## What strain along [010] under uniaxial stress gives WAs2 (C2/m) the volume per atom we want?

The question here is which strain along [010] under uniaxial stress brings the volume per atom of WAs2 (C2/m) to 17.49 Å³, within 0.02 Å³. We answer it with PET-OMat-S calculations in UPET 0.3.1. Results can be obtained for 0, +1, +2 and +3 % and nothing in between.

At +3 %, the first calculation comes out at 17.63 Å³. With the current value too high, we can use a simple physical fact. Stretching a crystal usually gives it more volume. Following this, the search moves to +1 % and obtains 17.45 Å³.

Since the runs at +1 % and +3 % bracket the target, we try +2 %, which lies between them, and get 17.54 Å³. The search ends without a match. Settings +1 % and +2 % sit next to each other and bracket the target of 17.49 Å³, but both results miss it by more than the tolerance. Of the two, +1 % comes closer, with 17.45 Å³. Drawing a straight line between them puts the target at roughly +1.4 %.